### Searching crystals that contain tin for a target shear modulus

Which of 11 crystals that contain tin has a shear modulus of 51.03 GPa, within 4.00 GPa? We compute the shear modulus one candidate at a time with PBE in VASP.

The mean nearest-neighbour distance of each candidate is known from earlier calculations and listed below.

```
candidate           mean nearest-neighbour distance (Å)
K4SnS4 (P-43m)                                   2.7933
Si3SnO8 (Immm)                                   1.8133
IrSn2 (fluorite)                                 2.7857
Sn3PbTe4 (Pm-3m)                                 3.2219
Zr2HfSnO8 (P-42m)                                2.0749
BaCaSn2O6 (P4/mmm)                               2.2178
GeSnS2 (Cm)                                      2.6076
Yb3SnO (Pm-3m)                                   2.5725
LiSn2SbO6 (R3)                                   2.0936
Li2SnN2 (P-3m1)                                  2.1125
SiSnC2 (P3m1)                                    1.9918
```

Earlier results for crystals that contain tin show that those with a larger mean nearest-neighbour distance mostly have a lower shear modulus, which guides the choice. We start with GeSnS2, which gives 21.58 GPa. Below the target, hence BaCaSn2O6 next, whose mean nearest-neighbour distance of 2.2178 Å is smaller. Result: 81.15 GPa. From a straight line through the last two points, the mean nearest-neighbour distance should be near 2.4149 Å. We choose Yb3SnO, with 2.5725 Å, and obtain 53.76 GPa. That matches 51.03 GPa within tolerance, and this crystal is the one looked for, found after three runs.